Finding a desired Fermi velocity among crystals of space group P4/mmm

We search 9 crystals of space group P4/mmm for a Fermi velocity of 12.3 ×10⁵ m/s. The tolerance is 0.3 ×10⁵ m/s. Candidates are calculated one after the other with PBEsol in PySCF. The crystal structures were relaxed with r2SCAN beforehand. Below, each candidate appears with its known mean atomic mass.

```
candidate  mean atomic mass (u)
ZnSnSe2                      86
MnAl2                        36
MnIn2                        95
CdHgS2                       94
MnGa2                        65
LaInN2                       70
Ga2Cu                        68
HgCdSe2                     118
AuSn                        158
```

This trend holds for crystals of space group P4/mmm in earlier results: a higher mean atomic mass mostly means a higher Fermi velocity. It guides the next choice. The search begins with MnIn2, which gives 5.0 ×10⁵ m/s. Below the target, the search moves to a higher mean atomic mass and takes AuSn (158 u). This gives 12.2 ×10⁵ m/s. The result is close enough to 12.3 ×10⁵ m/s, so this is the crystal looked for.